Which of 10 crystals that contain tellurium has a density of 7.2 g/cm³, within 0.1 g/cm³? We calculate the density one candidate at a time with rVV10 in the unnamed plane-wave code. The mean atomic mass is already known for each candidate and is listed below.

| candidate | mean atomic mass (u) |
|---|---|
| BiTeS2 (C2) | 100.17 |
| Sn2Te5SeC (P3m1) | 107.38 |
| TiTe2 (CdI2 type) | 101.02 |
| WMoTe2S2 (Cm) | 99.85 |
| PTeH2C8F3 (P-1) | 20.91 |
| PtMo3Te2Se6 (Pm) | 101.00 |
| SiBiTe3 (R-3) | 123.97 |
| W2Te3S (Cm) | 130.42 |
| W4Te3Se3S2 (P3m1) | 118.27 |
| Pb4TeSeS2 (Pm) | 137.44 |

Earlier results for crystals that contain tellurium show that those with a higher mean atomic mass mostly have a higher density, which guides our choice among them. We start with W4Te3Se3S2, which gives 8.8 g/cm³. To bring the value down, the search moves to a lower mean atomic mass and takes WMoTe2S2 (99.85 u), which gives 7.2 g/cm³. This crystal is the one we were looking for, and the search ends here after two runs.